Candidates: 14 crystals that contain oxygen. The density of each is calculated in turn with r2SCAN in the unnamed code until one reaches 6.816 g/cm³ within 0.100 g/cm³.

The candidates and their known mean atomic mass values are as follows.

| candidate | mean atomic mass (u) |
|---|---|
| BaSr5O6 (P-62m) | 56 |
| HfSiSn2O8 (Pm) | 48 |
| Ti2Pb3O7 (I4/mmm) | 69 |
| Ni3TeO6 (R3) | 40 |
| CuGeO3 (R-3) | 37 |
| Sr2NbBiO6 (P4/mmm) | 57 |
| BaHfV2O7 (Imma) | 48 |
| LiNbO3 (R-3c) | 30 |
| V2NO (P4/mmm) | 33 |
| Mg3ZnO4 (P2/m) | 25 |
| NbGaO4 (Cmmm) | 38 |
| Al2InCuO4 (P-6m2) | 37 |
| TiWO5 (I4mm) | 45 |
| SrMoTeO6 (P312) | 45 |

Among crystals that contain oxygen, mean atomic mass and density mostly rise together in earlier results: a higher mean atomic mass goes with a higher density. The search uses this.

First run: TiWO5, giving 4.277 g/cm³. To raise the value, a crystal with a higher mean atomic mass is taken: Ti2Pb3O7, at 69 u. Its result is 8.628 g/cm³. By a linear estimate from the last two results, the target lies at a mean atomic mass near 59 u. Sr2NbBiO6, at 57 u, is the closest remaining candidate and gives 6.284 g/cm³. The mean atomic mass window set by the results and the search rule, 57 u to 69 u, contains no untried candidate, so the search ends without a match. The closest result was for Sr2NbBiO6, which gave 6.284 g/cm³.